## Searching among films that contain phosphorus for a wanted electron affinity

Here we search 13 films that contain phosphorus for one with an electron affinity of 4.408 eV, with a tolerance of 0.060 eV. Each step is an LDA calculation in SIESTA for a single candidate. The structures used here were relaxed beforehand with PBEsol, another method. Before we start, it helps to look at the band gap of each candidate, which is known from earlier calculations.

| candidate | crystal structure | film | band gap (eV) |
|---|---|---|---|
| Al3Ga2As3P2(010) | Cm | 4.0 Å | 1.9 |
| Ga2In3AsP4(010) | Imm2 | 8.1 Å | 0.9 |
| Ga2InP3(100) | I-4m2 | 3.9 Å | 1.6 |
| SiGeP2(010) | Cm | 3.5 Å | 0.5 |
| AlGa4As4P(010) | Cm | 7.9 Å | 1.0 |
| Ge15P2N18(0001) | – | 8 Å, P at the surface | 0.9 |
| NaLi5P2(11-20) | P3m1 | 4.3 Å | 0.8 |
| AlGa4As3P2(100) | I-4m2 | 7.9 Å | 1.0 |
| Al2GaAs2P(11-20) | P3m1 | 5.9 Å | 0.3 |
| GaInP2(11-20) | P3m1 | 4.0 Å | 1.8 |
| AlBPN(010) | Cm | 6.1 Å | 1.2 |
| LiMnPO4(100) | I-4 | 9.7 Å | 1.3 |
| Al2AsP(11-20) | R3m | 5.9 Å | 0.2 |

Earlier results for films that contain phosphorus show that those with a larger band gap mostly have a smaller electron affinity. We can use this to guide our choice.

To begin, we take GaInP2(11-20), which gives 3.869 eV.

The result is below the target. Following the rule of thumb, we move to a smaller band gap and choose Ga2InP3(100) (1.6 eV), which gives 3.774 eV.

This is a reminder that a rule of thumb can fail: Ga2InP3(100) took us further from the target. The band gap is not the only factor, so we keep searching. Since the value falls short, we look for a smaller band gap. LiMnPO4(100) has 1.3 eV, and its result is 4.404 eV.

We are now close enough to the target of 4.408 eV, and this crystal is the one we wanted.